Calculations with SevenNet-0 in SevenNet are used to search 14 crystals of three elements for a density of 4.411 g/cm³, within 0.100 g/cm³. One candidate is calculated at a time. The mean atomic masses of the candidates are known beforehand and are tabulated below.

\begin{tabular}{lrr}
\hline
candidate & structure & mean atomic mass (u) \\
\hline
HfTi3O8 & P2/m & 37.51 \\
SiGe6Sn & P3m1 & 72.82 \\
LiCo6P4 & P-6m2 & 44.04 \\
MgZnO2 & Cm & 30.42 \\
MgZn3O4 & Amm2 & 35.56 \\
NaNbO3 & P4/mbm & 32.78 \\
Al2Ga3P5 & Cm & 41.80 \\
TaSbO4 & I-4m2 & 61.12 \\
Zr3Si3N8 & R3 & 33.57 \\
CrBiO4 & Cmcm & 54.16 \\
AlNi6Si & P4/mmm & 50.90 \\
CaZnO2 & P-4m2 & 34.36 \\
NdHS & P4/nmm & 59.10 \\
LiLu2Pt & Heusler & 137.99 \\
\hline
\end{tabular}

Previous results for crystals of three elements suggest that a higher mean atomic mass is mostly accompanied by a higher density. The next candidate is chosen on this basis.

1. For AlNi6Si, the first candidate, the calculated density is 7.698 g/cm³.
2. To lower the result, the next crystal has a lower mean atomic mass: MgZnO2, at 30.42 u. Its calculation gives 4.101 g/cm³.
3. Drawing a straight line through the two most recent results gives a mean atomic mass of roughly 32.19 u. Among those left, NaNbO3 (32.78 u) is nearest and yields 4.367 g/cm³.

This is the crystal that was sought, and the search ends.